**Adjusting pressure to reach a chosen density in TlPbI2Cl (P4/mmm)**

Aim of this series: the pressure giving TlPbI2Cl (P4/mmm) a density of 5.639 g/cm³ within 0.040 g/cm³, found from runs with PET-MAD-S 1.6 in UPET. Only the settings 0, 1.5, 3 and 4.5 GPa were available for runs.

The first run, at 0 GPa, gave 5.279 g/cm³. The value so far was too low. Since pressure raises the density, the next run used 3 GPa, on the side this pointed to, and gave 5.921 g/cm³.

Fitting a straight line to the last two runs gave about 1.7 GPa. The closest setting on hand, 1.5 GPa, was run next and gave 5.630 g/cm³. The search ended here, since the result was inside the tolerance. Total: three runs.